The task was to set the shear strain between [110] and [001] so that CaO (rock salt) had an isotopically pure lattice thermal conductivity at 300 K of 30.96 W/(m K), within 0.08 W/(m K). Calculations with r2SCAN in VASP answered it. Runs were possible only at 0, +1.5, +3 and +4.5 %.

A first run at 0 % came out at 31.89 W/(m K). The first run had used the setting at one end of the range. Its result was too high. Only settings on one side were left. The next was +1.5 %. It gave 31.70 W/(m K). We had moved the right way, though not enough. A run at +4.5 % gave 30.30 W/(m K). Fitting a straight line to the last two points gave about +3.1 %. At +3 %, the nearest available setting, the value was 30.94 W/(m K). The result was close enough to the target of 30.96 W/(m K). The search ended after four runs.